Which strain along [1-100] under uniaxial stress gives ZrS2 (CdI2 type) the wanted reflectance at 589 nm

The question for ZrS2 (CdI2 type) is which strain along [1-100] under uniaxial stress gives a reflectance at 589 nm of 44.46 % within 0.09 %. Runs with rev-vdW-DF2 in VASP settle it. Calculations can be done at 0, +0.5, +1 and +1.5 % only, which sets the resolution of the answer.

The first run, at +0.5 %, gives 44.19 %.

This is too low, and one run does not show which way to go. A second run at 0 % gives 44.65 %.

No setting meets the tolerance. The target of 44.46 % lies between the results for 0 % and +0.5 %, which are neighbouring settings, but neither is close enough. The nearer one is 0 %, with 44.65 %. A straight line between the two results reaches the target at about +0.21 %.